Pressure as a control of the mean nearest-neighbour distance in In2SbP (P3m1)

We determine the pressure at which the mean nearest-neighbour distance of In2SbP (P3m1) reaches 2.555 Å, within 0.003 Å, using LDA calculations in Quantum ESPRESSO 7.5. Calculations are available only at 0, 1, 2, 3 and 4 GPa.

A first run at 0 GPa returns 2.595 Å.

It is known that pressure usually brings the atoms closer together. As the result was too high, the search moved to 2 GPa and obtained 2.568 Å.

Drawing a straight line through the last two results gives about 3.0 GPa for the target. At 3 GPa, the nearest setting available, the result is 2.555 Å.

With this, the search for 2.555 Å is complete after three runs.